Task: among 16 crystals that contain silicon, find one with a formation energy of 0.40 eV/atom ± 0.08 eV/atom. Candidates are calculated one by one with PBE in CP2K.

Earlier calculations give the volume per atom of all candidates. They are collected in the following table.

```
candidate          volume per atom (Å³)
HfSiGe2 (P-4m2)                  25.446
TaSiGe (P3_212)                  15.533
Si5Ge4Sn3 (P3m1)                 25.354
SiSn3O8 (R-3)                    10.647
TiVW2Si4 (Pmm2)                  14.576
HfTiSi2 (Pmn2_1)                 16.051
Co3NiSi8 (Pmmm)                  12.907
PdIrSi2 (Pmc2_1)                 14.780
Co3IrSi4 (R3)                    11.593
TaSiGe (F222)                    15.725
NiPdSi (P-62m)                   12.846
Ti3VSi4 (Pm)                     14.497
Co3PtSi4 (R3)                    11.827
Sc2SiGeO7 (Cm)                   12.294
Si4Ge5Sn2C (P3m1)                22.604
WMoSi4 (P4/mmm)                  13.595
```

In earlier results for crystals that contain silicon, the formation energy is mostly higher where the volume per atom is larger. This was taken as a guide for the search among crystals that contain silicon. The search begins with HfTiSi2, which gives −0.83 eV/atom. Too low. Next is Si4Ge5Sn2C, whose volume per atom is larger (22.604 Å³). Result: 0.36 eV/atom. The crystal sought is therefore this one. No further candidates were examined.